At what pressure does the lattice parameter c of LaAsO4 (I4_1/amd) reach 6.40 Å, within 0.01 Å? Calculations with LDA in VASP 6.6.1 answer this. The available settings are 0, 4, 8, 12 and 16 GPa. No others can be computed.

At 0 GPa, the result is 6.52 Å. So far the result is too high. We know that pressure usually shortens the lattice parameters. That points to 4 GPa, which gives 6.48 Å.

By a linear estimate, the target lies at about 12.0 GPa. The closest available setting is 12 GPa, and it gives 6.40 Å. Close enough to the target of 6.40 Å. The search ends after three runs.